### The mean nearest-neighbour distance of Si2Sn3 (Cm) as a function of biaxial strain in the (001) plane

At what biaxial strain in the (001) plane does Si2Sn3 (Cm) attain a mean nearest-neighbour distance of 2.4955 Å, to within 0.0020 Å? Calculations with PBEsol in VASP are used to answer this. Within this study, a crystal can be evaluated at -3, -2, -1 and 0 % only.

A first calculation is made at 0 % and returns 2.5258 Å. So far the value is too high. It is known that stretching a crystal usually moves its atoms apart. The search therefore moves to -2 %, and the result is 2.5051 Å. A linear estimate from the last two runs places the target near -2.9 %. The closest setting available is -3 %, which yields 2.4955 Å. The result lies within the tolerance, so the search is concluded.